Calculations with Tersoff in LAMMPS are used to find at which pressure the density of Ge (diamond) comes to 5.459 g/cm³, within 0.010 g/cm³. Runs could be performed at 0, 1, 2 and 4 GPa and at no other settings.

The first run, at 0 GPa, gives 5.330 g/cm³. Here the value was too low, and pressure raises the density. The next setting chosen on that basis was 2 GPa, giving 5.465 g/cm³. The result falls within the tolerance, which concluded the search. Between the runs, interpolation gives about 1.91 GPa as the point where 5.459 g/cm³ is reached exactly.